Search for a target formation energy among crystals that contain lead

The search looks among 10 crystals that contain lead for one with a formation energy of -0.7016 eV/atom, within 0.1000 eV/atom. Candidates are calculated one by one with r2SCAN in the unnamed plane-wave code.

The table lists the known mean atomic mass of every candidate.

| candidate | mean atomic mass (u) |
|---|---|
| SrTi2PbO6 (P4/mmm) | 48.65 |
| LaNbAlPbO6 (P4_2/mmc) | 56.20 |
| HgPbS2 (I4/mcm) | 117.98 |
| K2ZnPbAs2 (P-6m2) | 83.44 |
| Pb2BiSb3S6O6 (P1) | 70.95 |
| Zr2Pb3O7 (I4/mmm) | 76.34 |
| InPt5Pb (P4/mmm) | 185.35 |
| CuPb2H6 (I4/mmm) | 53.78 |
| WMoPb2O8 (I-4) | 68.52 |
| Ni3SnPbS2 (R-3m) | 80.87 |

Among crystals that contain lead, a higher mean atomic mass has mostly gone with a higher formation energy in earlier results. The search uses this to pick the next candidate. For HgPbS2, the first candidate, the formation energy comes out as -0.3104 eV/atom. The target lies below this value, so K2ZnPbAs2, at a lower mean atomic mass of 83.44 u, is calculated next: -0.2978 eV/atom. Contrary to the rule, K2ZnPbAs2 leads away from the target. The mean atomic mass alone does not decide the outcome, and the search continues. With the value too high, the next candidate is Pb2BiSb3S6O6, with a lower mean atomic mass (70.95 u). It yields -0.7584 eV/atom. This crystal meets the target of -0.7016 eV/atom, so the search stops here.